Task: find the strain along [100] under uniaxial stress at which Si2Ge (C2/m) has a uniaxial stress of -2.3 GPa, within 0.4 GPa. The runs use PBE in GPAW. The choice of setting is limited to -3, -1.5, +1.5 and +3 %.

The calculation at -3 % comes first. It gives -4.3 GPa.

The current value is too low. Physics tells us that more stretching needs more tensile stress. This points to +1.5 %, which gives 2.1 GPa.

From the last two runs, a straight line puts the target at about -1.6 %. The nearest setting is -1.5 %. There we get -2.1 GPa.

This is within the tolerance. The search ends.